## Finding the biaxial strain in the (100) plane that gives Na2NiO2 (Immm) a chosen mean nearest-neighbour distance

The aim is to find the biaxial strain in the (100) plane that gives Na2NiO2 (Immm) a mean nearest-neighbour distance of 2.0375 Å, to within 0.0007 Å. Runs with PBEsol in VASP 6.6.1 settle the question. Runs are available only at the following settings: -1.5, -1, -0.5 and 0 %.

The first run, at -1 %, gives 2.0429 Å. At this point the value is too high. We know that stretching a crystal usually moves its atoms apart. Following that, the next choice is -1.5 %, and the result is 2.0374 Å. That is within the tolerance of the target, so the search ends after two runs in total. To hit 2.0375 Å exactly, interpolation between the runs gives a setting of about -1.491 %.